Which of 13 crystals that contain rubidium has a Debye temperature of 465.5 K, within 10.0 K? Calculations with PBEsol in VASP, one candidate at a time, can find out.

The table below lists the volume per atom of each candidate, taken from earlier calculations.

| candidate | structure | volume per atom (Å³) |
|---|---|---|
| RbLi3I4 | Pm-3m | 33.8 |
| Rb4BrF3 | Pm-3m | 28.5 |
| RbScSe2 | R-3m | 26.7 |
| CsRbPtI6 | F-43m | 39.2 |
| CsRbSnBr6 | F-43m | 34.2 |
| Cs3RbCl4 | Pm-3m | 39.8 |
| Rb4I3Br | Pm-3m | 46.8 |
| RbHSO4 | P2_1/c | 14.6 |
| RbMgF3 | cubic perovskite | 13.3 |
| Cs3RbCl4 | Im-3m | 32.8 |
| RbAg2PS4 | I-42m | 22.4 |
| RbAsO3 | cubic perovskite | 11.7 |
| Rb2Zr2O5 | P4/mmm | 16.5 |

For crystals that contain rubidium, earlier calculations suggest that the Debye temperature is mostly lower when the volume per atom is larger. The choice of candidates follows that trend.

1. First up is RbAsO3, with a result of 634.8 K.
2. Too high, then. Next is RbAg2PS4, whose volume per atom of 22.4 Å³ is larger, and it yields 216.6 K.
3. A linear estimate aims at a volume per atom of about 16.0 Å³, and Rb2Zr2O5, at 16.5 Å³, is the nearest candidate remaining. It gives 377.2 K.
4. The last two points suggest, along a straight line, a volume per atom near 13.3 Å³. Among those left, RbMgF3 is closest at 13.3 Å³, and its result is 466.1 K.

This is the crystal the search was looking for, found after four runs.